Question: at which isotropic strain does the energy above the undeformed crystal of MgO (rock salt) reach 24 meV/atom, within 2 meV/atom? Calculations with r2SCAN in the unnamed code answer it. Runs are available only at +0.5, +1, +1.5, +2, +2.5 and +3 %.

The search starts at +0.5 %. The result is 1 meV/atom.
The value so far is too low. Since the energy rises as the crystal is deformed further, the next setting is +1.5 %. It gives 9 meV/atom.
The value moved the right way, not far enough. Going on to +2.5 % gives 25 meV/atom.
25 meV/atom at +2.5 % is close enough to 24 meV/atom. The search ends after three runs.